At what share of O replaced by S does the band gap of ZnAg2SiO4 (Pc) reach 0.97 eV, within 0.06 eV? Calculations with r2SCAN in VASP 6.6.1 answer this question. The settings open to calculation are 0, 25, 62.5, 87.5 and 100 %.

We begin at 62.5 %. The result is 1.33 eV. The first result is too high. A second run at 25 % is needed to see the trend, and it gives 1.25 eV. A further step in the same direction is needed. The run at 0 % gives 1.01 eV. With this result the target is met within the tolerance. In total the search took three runs.